**Worked exercise: searching crystals of three elements for a given minimum direct gap**

Which of 12 crystals of three elements has a minimum direct gap of 5.6 eV, within 0.1 eV? The minimum direct gap is calculated with HSE06+D3(BJ) in VASP, one candidate at a time. The atomic positions and cell shapes come from an earlier relaxation with PBE. We already know the mean atomic mass of all candidates:

```
candidate         mean atomic mass (u)
MgSn5O6 (Cm)                        59
Na6BiSb (P-6m2)                     59
AlIn5N6 (P3m1)                      57
AlGa2As3 (P3m1)                     65
In4As3P (Cm)                        89
ZnGeN2 (Pna2_1)                     42
Al3GaS6 (R3)                        34
LiAgF2 (P3m1)                       38
Zn6Se5S (P3m1)                      68
ZnGeAs2 (Pna2_1)                    72
Si5GeN8 (Pm)                        23
AlIn3As4 (Pmm2)                     84
```

We can be guided by a trend seen before in crystals of three elements: those with a higher mean atomic mass mostly have a smaller minimum direct gap.

We start with Na6BiSb. The calculation gives 0.5 eV. Too low. We therefore choose Si5GeN8, whose mean atomic mass is lower (23 u), and find 5.6 eV. Since this crystal meets the target, the search is finished after two runs.